We ask which of 10 crystals of space group C2/m that contain palladium has a formation energy of -0.1504 eV/atom, within 0.0200 eV/atom. The formation energy is calculated with PET-OMat-S in UPET, one candidate at a time.

Each candidate's mean nearest-neighbour distance is known from earlier calculations. These values are shown below.

| candidate | mean nearest-neighbour distance (Å) |
|---|---|
| FePd3 | 2.6474 |
| Ni3Pd2 | 2.5374 |
| BaPd2As2 | 2.7182 |
| FeCo2Pd | 2.5345 |
| AgHgPd2 | 2.8514 |
| Ni4Pd | 2.4720 |
| Ni2PdSb4 | 2.6524 |
| Na4NiPdAs4 | 2.6763 |
| Mg4ZnPd | 2.7724 |
| MnCoPd2 | 2.6660 |

Among crystals of space group C2/m that contain palladium, a larger mean nearest-neighbour distance has mostly gone together with a lower formation energy in earlier results, and the search makes use of this. The search starts with Ni2PdSb4, whose formation energy is found to be -0.2057 eV/atom. Being below the target, this result leads us to Ni3Pd2, which has a smaller mean nearest-neighbour distance of 2.5374 Å. The calculation returns 0.0322 eV/atom. From a linear estimate based on the last two results, the target should lie at a mean nearest-neighbour distance near 2.6257 Å. The nearest remaining candidate, FePd3 at 2.6474 Å, gives -0.0788 eV/atom. The search can be summarised briefly. Its guiding rule and the values found so far indicate a mean nearest-neighbour distance between 2.6474 Å and 2.6524 Å for the wanted crystal. No candidate left to try has a value in that window, and so the search concludes without a result. Across the three runs, the value nearest the mark was -0.2057 eV/atom, obtained for Ni2PdSb4.